Objective: the share of C replaced by Ge at which C (diamond) has a lattice parameter a of 5.537 Å, to within 0.050 Å. Method: LDA as implemented in GPAW. Calculations are available only at the following settings: 0, 12.5, 50, 87.5 and 100 %.

The search starts at 100 %, giving 5.632 Å. With the first result, obtained at the end of the range, exceeding the target, the remaining candidates all lie on one side. 87.5 % follows and yields 5.362 Å. The search ends without a match. Adjacent settings 87.5 % and 100 % bracket the target of 5.537 Å, yet both results fall outside the tolerance. The nearest result is 5.632 Å, from 100 %, and a straight line between the two reaches the target near 96 %.